Which share of Ge replaced by Sn gives SiGe (Pmma) a shear modulus of 23 GPa, within 1 GPa? Runs with GFN1-xTB in tblite settle it. Only 0, 25, 50, 75 and 100 % are available as settings for the runs.

We start at 75 % and obtain 27 GPa. The value is too high, and with only one run the direction is open, so a second run is made at 100 %. Result: 23 GPa. The result is close enough to 23 GPa, and the search ends here.